At which strain along [001] under uniaxial stress does the volume per atom of SrTe (rock salt) reach 36.416 Å³? We allow a tolerance of 0.040 Å³ and find the answer with PET-MAD-S 1.6+D3(BJ) calculations in UPET. To answer this, we work with a short list of settings: -3, -2, -1 and 0 %. No other settings can be used for the runs.

Our first calculation is at 0 %, and the result is 36.712 Å³.

The value so far is too high. We know that stretching a crystal usually gives it more volume, so the next setting should lie on the side this points to. We try -2 %, which gives 36.145 Å³.

If we draw a straight line through the last two results, it meets the target at roughly -1.0 %. We take the closest available setting, -1 %, and get 36.433 Å³.

We have reached 36.416 Å³ within the tolerance, and the search ends here.

Here is a summary of each run in this example, in the same order as they were carried out.

| strain (%) | volume per atom (Å³) |
|---|---|
| 0 | 36.712 |
| -2 | 36.145 |
| -1 | 36.433 |